**Finding a suitable maximum zone-centre phonon frequency without LO shift among crystals that contain antimony**

The aim is to find, among 9 crystals that contain antimony, a crystal with a maximum zone-centre phonon frequency without LO shift of 306.6 cm⁻¹, allowing 20.0 cm⁻¹. Calculations with PBEsol in GPAW 26.7.0 are done for one candidate after another. We start from the mean atomic mass of the candidates, which is known and listed here.

```
candidate         mean atomic mass (u)
Sr2SbCl (P4/mmm)                 83.11
AlIn2Sb3 (Imm2)                 103.65
Hg3Sb (Pmmm)                    180.88
AlSb (rock salt)                 74.37
K2Mg2SbP (P4mm)                  46.59
Al2SbAs (Pmn2_1)                 62.66
B2SbAs (P-4m2)                   54.58
Al5SbAs4 (Imm2)                  55.64
In2BSbAs2 (Imm2)                 85.34
```

The choice of candidates is guided by earlier results for crystals that contain antimony, in which a higher mean atomic mass usually came with a lower maximum zone-centre phonon frequency without LO shift. For In2BSbAs2, the first candidate, the calculated maximum zone-centre phonon frequency without LO shift is 592.4 cm⁻¹. This is too high, so a crystal with a higher mean atomic mass is chosen next: Hg3Sb, with a mean atomic mass of 180.88 u. It gives 128.9 cm⁻¹. That falls short of the target, which points to a lower mean atomic mass. The next candidate is AlIn2Sb3 (103.65 u), and it yields 297.9 cm⁻¹. The search thus ends with this crystal, which matches the target of 306.6 cm⁻¹ within the tolerance. In total it took three runs.